A search over the biaxial strain in the (0001) plane for a target density of FeRuBi2O6 (R3)

Using VASP at the PBEsol level, I search for the biaxial strain in the (0001) plane that brings the density of FeRuBi2O6 (R3) to 9.180 g/cm³, with a tolerance of 0.004 g/cm³. For this question I was limited to 0, +1, +2 and +3 %.

The initial run at +2 % gives a value of 9.147 g/cm³. At this point my result was too low. It is known that stretching a crystal usually lowers its density, so the next setting I chose was +1 %, and it yielded 9.177 g/cm³. The result agrees with 9.180 g/cm³ within the tolerance, which concluded the search. In total I made two runs.